### AlIn3As2P2 (Cm): adjusting the biaxial strain in the (001) plane to set the density

The task is to find the biaxial strain in the (001) plane that gives AlIn3As2P2 (Cm) a density of 4.545 g/cm³ within 0.010 g/cm³. Each run is a PET-OMat-S calculation in UPET. The set of possible settings is fixed: -2, -1, 0, +1 and +2 %.

At 0 %, the first calculation gives 4.595 g/cm³. So far the value is too high. The next setting follows from the fact that stretching a crystal usually lowers its density, which points to +1 %. Its result is 4.542 g/cm³. That meets the target within the tolerance, and the search ends there. The runs, interpolated, place exactly 4.545 g/cm³ at around +0.94 %.